Searching crystals of space group P4/mmm for a target maximum zone-centre phonon frequency without LO shift

Which of 17 crystals of space group P4/mmm reaches a maximum zone-centre phonon frequency without LO shift of 871.6 cm⁻¹, within 30.0 cm⁻¹? We answer this with PBEsol in VASP 6.6.1, calculating one candidate at a time. The following table gives the known mean atomic mass for all candidates.

| candidate | mean atomic mass (u) |
|---|---|
| GaCuS2 | 49.3 |
| LiAuSe | 94.3 |
| NbRu2Mo | 97.7 |
| Sc2GaCo | 54.6 |
| Li4BN2Cl | 12.8 |
| K2CuBr4 | 65.9 |
| TaPt | 188.0 |
| Mg2SeS | 39.9 |
| KHf2InO6 | 60.7 |
| HfNbN2 | 74.9 |
| MgInHC | 38.0 |
| LiAuCl2 | 68.7 |
| LiTl2BiCl6 | 83.7 |
| AgAu2N | 129.0 |
| Sr2NbGaO6 | 43.4 |
| GaAuBi2 | 171.2 |
| BaTi2PbO6 | 53.6 |

The search draws on a trend from earlier results: crystals of space group P4/mmm with a higher mean atomic mass mostly have a lower maximum zone-centre phonon frequency without LO shift.

For TaPt, the first candidate, the calculation yields 162.6 cm⁻¹. The result falls short of the target. We pick LiAuSe, with a lower mean atomic mass of 94.3 u, and obtain 303.2 cm⁻¹. That is too low, so the next candidate has a lower mean atomic mass: MgInHC, at 38.0 u. It gives 891.1 cm⁻¹. This crystal reaches the target of 871.6 cm⁻¹ within the tolerance, and the search stops.